**Searching crystals that contain arsenic for a chosen maximum zone-centre phonon frequency without LO shift**

The search covers 11 crystals that contain arsenic, looking for one with a maximum zone-centre phonon frequency without LO shift of 418 cm⁻¹, within 9 cm⁻¹. Each candidate is calculated separately with PBE in VASP 6.6.1. Each candidate's mean nearest-neighbour distance has been calculated before. The values are as follows.

| candidate | mean nearest-neighbour distance (Å) |
|---|---|
| Na6BiAs (P-6m2) | 3.03 |
| Al2Ga2Sb3As (R3m) | 2.62 |
| GaIn3As2P2 (P-4m2) | 2.56 |
| Cd2AsCl (P3m1) | 2.65 |
| Al4AsP3 (Amm2) | 2.40 |
| Ga2BAs3 (P3m1) | 2.29 |
| AlInBiAs (R3m) | 2.61 |
| SrCd2As2 (P-3m1) | 2.85 |
| GaCuAsCl (I2_12_12_1) | 2.42 |
| In4As3P (I-42m) | 2.63 |
| AlIn4As2P3 (R3m) | 2.54 |

Earlier results for crystals that contain arsenic show that those with a larger mean nearest-neighbour distance mostly have a lower maximum zone-centre phonon frequency without LO shift. This guides the choice of the next candidate.

The first candidate is Cd2AsCl, with a maximum zone-centre phonon frequency without LO shift of 197 cm⁻¹.

That is too low, so the next candidate should have a smaller mean nearest-neighbour distance: Ga2BAs3, at 2.29 Å. It gives 607 cm⁻¹.

A linear estimate from the last two results points to a mean nearest-neighbour distance near 2.46 Å. The closest remaining candidate is GaCuAsCl, with 2.42 Å, and its result is 291 cm⁻¹.

The last two results, taken along a straight line, suggest a mean nearest-neighbour distance of about 2.37 Å. Among the remaining candidates, Al4AsP3 with 2.40 Å lies closest. Its result is 417 cm⁻¹.

That matches the target of 418 cm⁻¹ within the tolerance, so the search ends with this crystal.